Screening crystals of space group P1 by transverse speed of sound

We ask which of 11 crystals of space group P1 has a transverse speed of sound of 1.006 km/s, within 0.090 km/s. We compute the transverse speed of sound for one candidate at a time with PET-OMat-S in UPET 0.3.1. Earlier calculations give the mean nearest-neighbour distance of each candidate, as listed below.

```
candidate      mean nearest-neighbour distance (Å)
AlGa5As4P2                                   2.420
Na6B2Se5S                                    2.362
Al2TeSe2                                     2.436
Mg4ZrSi2SnN8                                 1.880
Li2CuWMoO8                                   1.888
ZnCdSn2As2P2                                 2.498
CsRbSn4Br5Cl5                                2.826
BeCu2GeTe3Se                                 2.407
TlAgTeS                                      2.627
AlGa2In3As6                                  2.532
MgZn3Ge2Sn2N8                                1.971
```

Earlier results for crystals of space group P1 show that a larger mean nearest-neighbour distance mostly goes with a lower transverse speed of sound. This trend guides the choice of candidates.

We compute Al2TeSe2 first and obtain 2.098 km/s. The result is too high. We therefore pick a crystal with a larger mean nearest-neighbour distance: CsRbSn4Br5Cl5, at 2.826 Å. It gives 1.051 km/s. With this result inside the tolerance, the search identifies this crystal and stops.